# A wanted density for AlInO3 (R-3c), reached by changing the biaxial strain in the (0001) plane

Goal: the biaxial strain in the (0001) plane at which the density of AlInO3 (R-3c) reaches 6.084 g/cm³, within 0.020 g/cm³. Calculations use PBE in VASP. Calculations can be done for -1, 0, +1 and +2 % and for no other settings.

Run 1, at +2 %: 5.960 g/cm³.

Stretching a crystal usually lowers its density. The value so far is too low. So +1 % is tried next. It gives 6.045 g/cm³.

The last step went the right way but not far enough. The next run is at -1 %. It gives 6.218 g/cm³.

-1 % and +1 % bracket the target. So 0 % is tried next. Result: 6.131 g/cm³.

The target 6.084 g/cm³ lies between the results for 0 % and +1 %. These two are neighbours among the available settings. Both results are outside the tolerance. The closest is +1 %, at 6.045 g/cm³. Linear interpolation puts the target at about +0.5 %.